Goal: among 11 films with (11-20) faces, find one with a surface energy of 2.00 J/m² within 0.04 J/m². The surface energy is computed with EAM in LAMMPS for one candidate after another.

For each candidate, the mean nearest-neighbour distance is known from earlier calculations:

<table>
<tr><th>candidate</th><th>crystal structure</th><th>film</th><th>mean nearest-neighbour distance (Å)</th></tr>
<tr><td>AuPd(11-20)</td><td>R-3m</td><td>10.1 Å</td><td>2.7121</td></tr>
<tr><td>AgPt(11-20)</td><td>WC type</td><td>5.6 Å</td><td>2.6255</td></tr>
<tr><td>Co2Ni2Pt(11-20)</td><td>R3m</td><td>3.9 Å</td><td>2.4743</td></tr>
<tr><td>Co2NiPd(11-20)</td><td>R-3m</td><td>3.8 Å</td><td>2.4608</td></tr>
<tr><td>Al4NiCu2(11-20)</td><td>R3m</td><td>4.1 Å</td><td>2.5809</td></tr>
<tr><td>AgAu2Pd(11-20)</td><td>P-6m2</td><td>4.3 Å</td><td>2.6701</td></tr>
<tr><td>Ag3Pd(11-20)</td><td>P-6m2</td><td>5.6 Å</td><td>2.7230</td></tr>
<tr><td>Cu3Au(11-20)</td><td>R-3m</td><td>4.0 Å</td><td>2.4952</td></tr>
<tr><td>Al3Co(11-20)</td><td>R-3m</td><td>8.4 Å</td><td>2.4935</td></tr>
<tr><td>Ni2Cu5(11-20)</td><td>R-3m</td><td>5.1 Å</td><td>2.4955</td></tr>
<tr><td>CoNiCu(11-20)</td><td>P3m1</td><td>4.9 Å</td><td>2.4655</td></tr>
</table>

Earlier results for films with (11-20) faces show that those with a larger mean nearest-neighbour distance mostly have a lower surface energy. This relation guides the choice among the candidates. The first calculation, for Al3Co(11-20), gives a surface energy of 1.82 J/m². Below the target, so next comes CoNiCu(11-20), whose mean nearest-neighbour distance is smaller at 2.4655 Å. It gives 2.00 J/m². This crystal meets the criterion, so I stopped after two runs.